### Y2O3 (R-3c): the share of Y replaced by Lu needed for a target Debye temperature

At which share of Y replaced by Lu does the Debye temperature of Y2O3 (R-3c) reach 428.08 K, within 3.00 K? MACE-MPA-0+D3(BJ) calculations in MACE answer this. Only the settings 0, 25, 50, 75 and 100 % can be computed.

A first calculation at 75 % returns 412.52 K. The value lies below the target. With one point the direction is unknown, so a second run follows at 25 %, giving 441.04 K.

A straight line through the two latest results meets the target near 48 %, so the next run uses 50 % and gives 426.54 K. The value falls within the tolerance, and no further runs are needed.